### Adjusting the share of La replaced by Y to set the entropy at 298 K of LaSe (rock salt)

Calculations with PET-OMAD-S in UPET were made to find at which share of La replaced by Y the entropy at 298 K of LaSe (rock salt) would come to 40.6 J/(K·mol of atoms), with a tolerance of 0.3 J/(K·mol of atoms). No settings other than 0, 25, 50, 75 and 100 % could be used for the runs.

The search began at 75 %, where the value came out at 37.8 J/(K·mol of atoms). As the result lay below the target and the direction was not yet known, a second run was made at 100 %. This gave 36.4 J/(K·mol of atoms).

By a linear estimate through the last two points, the target lay at about 25 %. At 25 %, the nearest setting that could be used, the result was 40.6 J/(K·mol of atoms). The result was therefore close enough to the target of 40.6 J/(K·mol of atoms), and no further runs were made.

The complete record of runs, in the order in which they were made, is given in the following table.

| share replaced (%) | entropy at 298 K (J/(K·mol of atoms)) |
|---|---|
| 75 | 37.8 |
| 100 | 36.4 |
| 25 | 40.6 |